Calculations with SevenNet-l3i5+D3(BJ) in SevenNet are used to find the strain along [1-100] under uniaxial stress at which the transverse strain of GaSe (R3m) comes to −0.253 %, within 0.060 %. The choice of setting is confined to -2, -1, +1 and +2 %, as runs cannot be performed anywhere else.

A first run was made at −1 %, giving 0.275 %. The result so far is too high. Given that a crystal that is stretched in one direction usually shrinks across it, the appropriate next setting is +2 %, and the value obtained with it is −0.533 %. According to a straight line through the last two points, the target lies at about +1.0 %. A run at the nearest setting, +1 %, yielded −0.271 %. The tolerance is met, so the search is ended here.